We search 10 crystals of space group P31m for a band gap of 0.59 eV, within 0.07 eV, calculating one candidate at a time with PBEsol in GPAW 26.7.0. Previous calculations supply the formation energy for all candidates, which the table shows.

```
candidate       formation energy (eV/atom)
PdBi2                                -0.23
Mg3Zn6Cd3Se11S                       -0.76
Cd6Se5S                              -0.58
Zn3SeS2                              -0.77
ZrMoC                                -0.47
Ca6As3Br2Cl                          -1.59
Na2Cu3AgCl6                          -0.84
Pt3TeSe5                             -0.40
Si5Ge4Sn3                             0.12
SiGe6Sn5                              0.05
```

For crystals of space group P31m, earlier results link a higher formation energy to a smaller band gap in most cases. We let this steer the search. The first candidate is Mg3Zn6Cd3Se11S. It gives 0.90 eV. That is too high, so we turn to a crystal with a higher formation energy: Cd6Se5S, with -0.58 eV/atom. It gives 0.60 eV. This crystal meets the requirement, and we end the search.